The aim of this search is to find the thickness of a film with (001) faces at which the density of states near the Fermi level of VNi2 (Immm) reaches 1.95 states/eV per atom, within 0.05 states/eV per atom. Each run is a PBEsol calculation in FLEUR. Before these calculations, the structures had been relaxed with a different method, LDA. The set of settings for which runs can be carried out is fixed to 3.7, 7.4, 11.1 and 14.8 Å.

At 11.1 Å, the first calculation gives 1.16 states/eV per atom.

This is below the target, and a single run does not show which way to move, so a second run is made at 3.7 Å. It gives 1.96 states/eV per atom. This result is within the tolerance, so the search ends here.